Target: an in-plane stress of -2.202 GPa for ZrTi3Si3Ge (Pm), with a tolerance of 0.400 GPa. We vary the biaxial strain in the (010) plane and calculate each case with PBEsol in VASP 6.6.1. The settings we can actually compute are -1.5, -0.75, +0.75 and +1.5 %, and no others.

Starting from +0.75 %, we obtain 1.968 GPa.

We are too high at the moment. We know that more stretching needs more tensile stress. That points to -1.5 %, which gives -4.422 GPa.

The linear estimate from the last two runs is about -0.72 %. The nearest setting we can use is -0.75 %: -2.126 GPa.

The result matches -2.202 GPa within the tolerance, which ends the search after three runs.